Locating a crystal with a specified maximum zone-centre phonon frequency without LO shift among crystals that contain molybdenum

Target: a maximum zone-centre phonon frequency without LO shift of 260 cm⁻¹, within 20 cm⁻¹, among 11 crystals that contain molybdenum. Candidates are calculated sequentially with SevenNet-0 in SevenNet 0.13.0. Earlier calculations give the following values of mean nearest-neighbour distance for the candidates.

```
candidate          mean nearest-neighbour distance (Å)
TaWMoAs3 (P3m1)                                  2.578
VMo2N3 (P6_3/mmc)                                2.136
Mo2AsP (Pmn2_1)                                  2.494
Al2RuMo5 (P-4m2)                                 2.542
MnMoCN (P-6m2)                                   2.105
RhIr2Mo (P3m1)                                   2.729
FeNi2MoP2 (Amm2)                                 2.259
W2MoN3 (Imm2)                                    2.178
Nb2V3Mo (R-3m)                                   2.684
TiMoN (R3m)                                      2.053
IrRu2MoO8 (Pmmm)                                 1.988
```

Earlier results for crystals that contain molybdenum show that those with a larger mean nearest-neighbour distance mostly have a lower maximum zone-centre phonon frequency without LO shift, and this guides the choice of the next candidate.

For the first candidate, MnMoCN, the result is 650 cm⁻¹. As the value exceeds the target, a crystal with a larger mean nearest-neighbour distance is chosen next. This is Nb2V3Mo, at 2.684 Å, and the result is 198 cm⁻¹. A straight line through the last two results puts the target at a mean nearest-neighbour distance of about 2.605 Å. Of the remaining candidates, TaWMoAs3 comes closest (2.578 Å), and it gives 253 cm⁻¹. With this result inside the tolerance, the crystal sought has been found.